We want the biaxial strain in the (0001) plane that brings the density of NbN (NiAs type) to 8.090 g/cm³, with a tolerance of 0.020 g/cm³. To find it, we run calculations with PBE in GPAW 26.7.0 at several settings. For this exercise, a calculation can be done at -1, 0, +1 and +2 %, but not in between or beyond these values.

Our first try is at −1 %, and it comes out at 8.459 g/cm³. With the result too high, we use a piece of physics: stretching a crystal usually lowers its density. That puts the next setting at 0 %, and the calculation gives 8.335 g/cm³. A linear estimate from the last two runs puts the target at roughly +2.0 %. The nearest setting we can use is +2 %, which gives 8.094 g/cm³. The result falls within the tolerance, so the search is finished after three runs.